Here the search runs over 8 crystals that contain indium: the aim is a band gap of 0.33 eV, within 0.05 eV, and each candidate is calculated on its own with RPBE in Quantum ESPRESSO. Each structure had first been relaxed with PBE, a separate method from that used for the calculations themselves.

What we do know beforehand is the mean atomic mass of every candidate, as follows.

| candidate | mean atomic mass (u) |
|---|---|
| AlIn2As3 (I-4m2) | 80 |
| Sc2AlInN4 (P-4m2) | 36 |
| AlIn2P3 (I-4m2) | 58 |
| Ga2In2Sb3As (R3m) | 101 |
| In5AsP4 (I-4m2) | 77 |
| GaInBN3 (P3m1) | 40 |
| AlIn2N3 (I-4m2) | 50 |
| InAs (zinc blende) | 95 |

The choice is guided by what earlier results show for crystals that contain indium: those with a higher mean atomic mass mostly have a smaller band gap. The first candidate is Sc2AlInN4, with a band gap of 1.79 eV. Too high, so we turn to a higher mean atomic mass, choosing InAs (95 u), which gives 0.00 eV. Joining the last two results with a straight line gives a mean atomic mass of about 84 u for the target, and among the remaining crystals AlIn2As3 (80 u) lies nearest. Its result is 0.21 eV. A straight line through the last two points suggests a mean atomic mass near 71 u. Of those left, In5AsP4 (77 u) comes closest, and yields 0.33 eV. That settles it: this is the crystal that meets the target of 0.33 eV.